## Finding the pressure that gives TaC (P3m1) a chosen change in volume per atom

Our task is to find the pressure at which TaC (P3m1) has a change in volume per atom of -0.77 %, within 0.10 %. Calculations with r2SCAN, run in the unnamed code, will answer it. Only the settings 2, 4, 6 and 8 GPa are open to calculation, and no values in between can be tried.

At 8 GPa, the starting point, the result is -3.17 %. Starting at an end of the range gave a value that was too low. That leaves a single direction to search in, and the next choice is 6 GPa. It yields -2.42 %. A linear estimate from the last two runs puts the target near 1.6 GPa. The nearest setting we can use is 2 GPa, and it gives -0.84 %. This meets the tolerance, and no further runs are needed.